This memo tracks a search through 9 crystals of space group R3 for a volume per atom of 11.6 Å³, within 0.2 Å³. Each candidate is run separately with PBE in GPAW 26.7.0.

The table gives the mean atomic mass of each candidate, which is known in advance.

```
candidate       mean atomic mass (u)
Co4Si3Ge                          49
Co3NiSn4                          89
In8AsP7                           76
ZnPdPb2O6                         68
Co3NiSi4                          43
Al3InO6                           29
Ba3MgZn2B3O9F3                    38
Co3NiGe4                          66
TiMn2SnO6                         37
```

Within crystals of space group R3, the volume per atom is mostly larger when the mean atomic mass is higher, based on earlier results. We lean on that here.

Starting with In8AsP7, we get a volume per atom of 24.4 Å³. Since the value is too high, we try Al3InO6, which has a lower mean atomic mass of 29 u. Result: 9.8 Å³. A straight line through the last two results puts the target at a mean atomic mass of about 35 u. Of the crystals left, TiMn2SnO6 comes nearest, at 37 u, and it gives 11.7 Å³. This crystal fits the requirement, which wraps up the search after three runs.